The question was which of 11 films with (001) faces that contain palladium had a maximum atomic spin moment of 0.850 μB, within 0.050 μB. We calculated the maximum atomic spin moment one candidate at a time, with PBEsol in Quantum ESPRESSO. Earlier calculations gave the density of states near the Fermi level of each candidate. The table lists them.

| candidate | crystal structure | film | DOS within 0.2 eV of the Fermi level (states/eV per atom) |
|---|---|---|---|
| Fe2CoPd(001) | Cmcm | 4.0 Å | 0.933 |
| NiPd(001) | C2/m | 8.6 Å | 1.498 |
| Co3AgPd(001) | – | 8 Å, Ag at the surface | 1.075 |
| Ni2Pd(001) | C2/c | 10.5 Å | 1.673 |
| Co3NiPd(001) | – | 8 Å, Ni at the surface | 1.337 |
| Co3CuPd(001) | – | 8 Å, Cu at the surface | 1.121 |
| CoPd(001) | C2/m | 8.7 Å | 1.292 |
| NiPd3(001) | C2/c | 4.4 Å | 1.638 |
| Co2Pd3(001) | – | 10 Å, Co at the surface | 1.281 |
| Co3Pd2(001) | – | 8 Å, Pd at the surface | 1.158 |
| Co2Pd(001) | Immm | 7.9 Å | 1.152 |

Among films with (001) faces that contain palladium, a higher density of states near the Fermi level had mostly gone with a smaller maximum atomic spin moment in earlier results. We used this to choose.

We started with Co3AgPd(001). It gave 1.913 μB.

That was too high. So a crystal with a higher density of states near the Fermi level came next: NiPd(001), with 1.498 states/eV per atom. It gave 0.874 μB.

That was within the tolerance, so this crystal was the one sought. No more crystals were tried.